# A crystal of specified effective hole mass from crystals of space group P-31m

Among 10 crystals of space group P-31m, one with an effective hole mass of 0.41 mₑ, within 0.02 mₑ, is sought. Candidates are calculated one at a time with r2SCAN+D3(BJ) in VASP 6.6.1. Earlier calculations give the following values of band gap for the candidates:

| candidate | band gap (eV) |
|---|---|
| Zr2PtS6 | 1.47 |
| Zr2HfS6 | 1.22 |
| HfPt2S6 | 1.25 |
| ScSiTe3 | 0.83 |
| AlSnTe3 | 0.79 |
| GeSn2Se6 | 0.63 |
| SiBiTe3 | 0.97 |
| GeBiTe3 | 0.51 |
| ZrPt2S6 | 1.20 |
| InSiTe3 | 0.66 |

Among crystals of space group P-31m, those with a larger band gap have mostly had a larger effective hole mass in earlier results, and the choice of candidates follows this.

Starting with Zr2HfS6 gives 0.79 mₑ.

Since the value is too high, the search moves to a smaller band gap: InSiTe3 (0.66 eV), giving 0.40 mₑ.

With the result inside the tolerance of the target, this crystal is the one sought. The search took two runs.